The target is a density of 6.178 g/cm³, within 0.100 g/cm³. There are 9 crystals that contain zirconium to choose from. Candidates are calculated one by one, using r2SCAN in VASP 6.6.1.

For each candidate, the mean atomic mass is known in advance. It is shown below.

| candidate | structure | mean atomic mass (u) |
|---|---|---|
| Zr3TiSi4 | Pm | 54 |
| MgZrInIr | F-43m | 106 |
| Zr2SnPbO6 | Pmm2 | 60 |
| ZrHfS4 | R-3m | 66 |
| ZrHfSO | P-6m2 | 79 |
| BaSrZrHfO6 | C2/c | 59 |
| KLaZr2O6 | I-42m | 46 |
| Zr3C | P6_322 | 71 |
| ZrSnO4 | Cmmm | 46 |

Earlier results cover crystals that contain zirconium. In them, the density is mostly higher where the mean atomic mass is higher. This helps decide which candidate to try.

Zr3TiSi4 is calculated first. The result is 5.301 g/cm³.

That is too low. So the next crystal should have a higher mean atomic mass. The choice is ZrHfS4, with a mean atomic mass of 66 u. It gives 5.690 g/cm³.

A linear estimate points to a mean atomic mass of roughly 81 u. Of the remaining crystals, ZrHfSO is closest, with 79 u. The calculation gives 9.000 g/cm³.

Draw a straight line through the last two results. It reaches the target near a mean atomic mass of 68 u. The closest remaining candidate is Zr3C, with 71 u. Its result is 6.194 g/cm³.

That is close enough to 6.178 g/cm³. So this crystal is the answer. It took four runs.